At which biaxial strain in the (0001) plane does the phonon-limited hole mobility at 300 K of InAlN2 (R3m) come to 55.9 cm²/(V s), within 1.0 cm²/(V s)? This is determined from PBEsol calculations carried out in Quantum ESPRESSO 7.5. Mobilities combine HSE06 bands (VASP) with GGA electron–phonon couplings (Quantum ESPRESSO). The available runs are restricted to -3, -1.5, 0, +1.5 and +3 %, and no intermediate settings can be computed.

The initial run is made at 0 % and yields 48.8 cm²/(V s). This is too low, and a single run does not show in which direction to move. A second run is therefore made at +3 %, giving 56.1 cm²/(V s). The target, 55.9 cm²/(V s), is thus reached within the tolerance after two runs.